The task is to find, among 13 films with (10-11) faces, one with an ionisation energy of 4.86 eV, within 0.10 eV. Candidates are calculated one by one with r2SCAN in the unnamed plane-wave code. Earlier calculations give the band gap for each candidate. The values are listed below.

| candidate | crystal structure | film | band gap (eV) |
|---|---|---|---|
| SrTa2O6(10-11) | P-31m | 10.4 Å | 4.850 |
| TiFeO3(10-11) | R-3 | 8.3 Å | 0.202 |
| LiNbO3(10-11) | – | 9 Å, O at the surface | 4.150 |
| Si(10-11) | P6_3/mmc | 7.3 Å, H-capped | 1.292 |
| TiNiO3(10-11) | R-3 | 8.4 Å | 1.575 |
| GeO2(10-11) | P3_121 | 3.4 Å | 1.357 |
| Li2Nb2SeO5(10-11) | – | 9 Å, Se at the surface | 2.451 |
| Ag6TeO6(10-11) | R-3 | 10.0 Å | 0.452 |
| ZnGeO3(10-11) | R-3 | 4.1 Å | 2.837 |
| Zr2Ge4SO11(10-11) | – | 12 Å, S at the surface | 2.934 |
| ScInO3(10-11) | R-3 | 13.2 Å | 2.839 |
| BaCd2As2(10-11) | P-3m1 | 10.4 Å | 0.663 |
| SrMg2As2(10-11) | P-3m1 | 10.1 Å | 1.881 |

For films with (10-11) faces, band gap and ionisation energy mostly rise together in earlier results. A larger band gap thus points to a higher ionisation energy. This rule is limited to films with (10-11) faces.

TiFeO3(10-11) is calculated first and gives 4.06 eV.

The value falls short. A larger band gap should help, so Si(10-11) (1.292 eV) is next. It gives 4.91 eV.

The result matches the target within the tolerance. The search ends with this crystal after two runs.